# Finding the share of Hf replaced by Ge that gives Hf3N4 (I-43d) the right density

At what share of Hf replaced by Ge does Hf3N4 (I-43d) arrive at a density of 6.4 g/cm³, give or take 0.3 g/cm³? The search below answers this with MS-PBEl calculations in VASP. Runs are available at 0, 33.3, 66.7, 83.3 and 100 % and at no other settings.

The first run, at 0 %, gives 13.2 g/cm³.

The search began at the edge of the range, where the result turned out too high. That narrowed the options to settings on one side only, and the following run, with 66.7 %, gives 7.7 g/cm³.

Fitting a straight line to the last two points puts the target near 82 %. At 83.3 %, the nearest setting available, the result is 6.4 g/cm³.

This is within the tolerance of the target value, so no further runs are needed.